## Search among crystals that contain oxygen for a given band gap

Aim: find which of 10 crystals that contain oxygen has a band gap of 1.9 eV, within 0.2 eV. The band gap is calculated with PBEsol in Quantum ESPRESSO 7.5, one candidate at a time. The formation energy of every candidate is known from earlier calculations:

```
candidate,structure,formation energy (eV/atom)
Na2RuO3,C2/m,-1.355
LiInSn2O6,R3,-1.774
Ba2Ca2Cu3HgO8,P4/mmm,-1.782
Y2TaNbO8,C222,-3.205
BPO4,P3_121,-2.373
HfSi2GeO8,P-1,-2.632
ScTaO4,C2/m,-3.270
La4Y2O9,R3,-3.514
Sr2TiMnO6,P4/mmm,-2.823
BaHfGe2O7,Imma,-2.373
```

Guide for the search: in earlier results for crystals that contain oxygen, the band gap is mostly smaller where the formation energy is higher.

1. The first candidate, BPO4, gives 7.1 eV.
2. The last result is too high, so the search moves to a higher formation energy. Na2RuO3 (-1.355 eV/atom) gives 0.0 eV.
3. A straight line through the last two results puts the target at a formation energy of about -1.627 eV/atom. Of the candidates left, LiInSn2O6 comes nearest with -1.774 eV/atom, and it gives 1.9 eV.

This crystal meets the target. The search is complete.